Setting biaxial strain in the (001) plane so that V6PdPt (P4/mmm) has the wanted volume per atom

Which biaxial strain in the (001) plane gives V6PdPt (P4/mmm) a volume per atom of 13.947 Å³, within 0.007 Å³? Each run is a PBE calculation in VASP. The available settings are -1, -0.5, 0, +0.5 and +1 %, and no runs can be made at other values.

At 0 % the calculation gives 13.908 Å³. Current value: too low. It is known that stretching a crystal usually gives it more volume. This points to +0.5 % as the next setting, and it gives 13.946 Å³. This is within the tolerance, so the search ends.